Here we search 11 crystals that contain gallium for a formation energy of -0.619 eV/atom. The tolerance is 0.050 eV/atom. We calculate one candidate after the other with PBEsol in the unnamed code.

Earlier calculations give the volume per atom of each candidate. Here they are.

```
candidate    structure  volume per atom (Å³)
Ga2TeSeS            Cc                26.650
Ga3In5Pt4        P-43m                20.046
Zr2Ga6C          Fm-3m                16.010
AlGa3Bi2As2         Cm                26.920
Mg6GaSb           Pmm2                21.552
Al3Ga5N8         I-4m2                11.034
ScGa2InO6           P1                11.975
YScGaInN4          R3m                11.843
ScGaN2            R-3m                10.265
YSc3Ga2N6         P3m1                11.084
AlGaInN3          P3m1                12.384
```

Earlier results for crystals that contain gallium link the two properties: a larger volume per atom mostly comes with a higher formation energy. This holds for crystals that contain gallium, and we use it to guide the choice.

Our first calculation is for AlGa3Bi2As2. It gives -0.085 eV/atom.

This is too high, so we go to a crystal with a smaller volume per atom. That is Ga3In5Pt4, with 20.046 Å³. Its result is -0.477 eV/atom.

Draw a straight line through the last two results. It reaches the target near a volume per atom of 17.556 Å³. The closest remaining candidate is Zr2Ga6C (16.010 Å³), and it gives 0.061 eV/atom.

Zr2Ga6C moved us away from the target. The volume per atom alone does not decide the result. The search continues. We are above the target. So we look for a smaller volume per atom. ScGaN2, at 10.265 Å³, gives -1.080 eV/atom.

From the last two results, a straight line points to a volume per atom of roughly 12.586 Å³. We take AlGaInN3, with 12.384 Å³, as the closest. It gives -0.589 eV/atom.

It meets the target within the tolerance. We have found our crystal.